The task is to locate the pressure for which the volume per atom of Al2SbAs (P4/mmm) equals 20.726 Å³, with a tolerance of 0.050 Å³. All runs use r2SCAN in GPAW. Because the runs were restricted to 0, 1, 2 and 4 GPa, intermediate settings are not considered here.

A first calculation is made at 4 GPa and gives 20.030 Å³.

It is known that pressure lowers the volume per atom. With the current value too low, the search therefore continues at 1 GPa, where the result is 20.748 Å³. In total two runs were needed, as this result falls within the tolerance.